The question is at which pressure the lattice parameter c of CuH4Cl2O2 (Pmna) reaches 6.8678 Å, within 0.0200 Å. This can be answered with calculations using r2SCAN+D3(BJ) in VASP. The set of settings is fixed at 0, 2.5, 5 and 7.5 GPa, and runs outside that set are not possible.

I started at 2.5 GPa, which gives 7.0100 Å. The value so far is too high. Since pressure usually shortens the lattice parameters, the next setting to try is 5 GPa, which gives 6.8684 Å. That falls within the tolerance around the target, which ends the search.